Calculations with PBE in VASP, carried out for one candidate at a time, are used to find which of 14 crystals that contain tin has an effective electron mass of 0.63 mₑ within 0.03 mₑ. Values of band gap for the candidates, obtained in earlier calculations, are collected in the table below.

```
candidate           band gap (eV)
Sc2SiSnO7 (Cm)              3.805
SiSn3C4 (P-43m)             1.593
Zr3Sn2Pb5O15 (R3m)          2.648
Sr3ZrSn2O9 (P-3m1)          2.832
SnSiO4 (Ima2)               2.355
Mg2TiSnO6 (R3)              3.050
Hf2GeSnO8 (Immm)            1.865
Si4GeSnN8 (R3m)             2.114
MgZn3Ge2Sn2N8 (P1)          0.968
HfSi2SnO8 (P2)              3.298
CaSn2PbO6 (I-42m)           1.433
SiGeSn4N8 (Pm)              0.658
Ba3Sn2O7 (I4/mmm)           1.626
SiGe3Sn4O16 (Pmm2)          1.031
```

Earlier calculations on crystals that contain tin indicate that band gap and effective electron mass mostly rise together: a larger band gap usually accompanies a larger effective electron mass. The candidates are chosen accordingly.

SiGe3Sn4O16 is taken first and gives 0.20 mₑ.

The value lies below the target. The search therefore moves to Ba3Sn2O7, with a larger band gap of 1.626 eV, and obtains 0.34 mₑ.

Joining the two latest results by a straight line gives a band gap of roughly 2.858 eV for the target. Among those left, Sr3ZrSn2O9 (2.832 eV) is nearest, and its result is 0.33 mₑ.

For Sr3ZrSn2O9, the value departs from the target rather than approaching it. The band gap thus accounts for only part of the variation, and further candidates are needed. A result below the target calls for a crystal with a larger band gap. The next candidate, HfSi2SnO8 (3.298 eV), gives 0.46 mₑ.

As the result falls short of the target, the next candidate has a larger band gap. This is Sc2SiSnO7, at 3.805 eV, which gives 0.65 mₑ.

This crystal is therefore the one sought, and the search ends.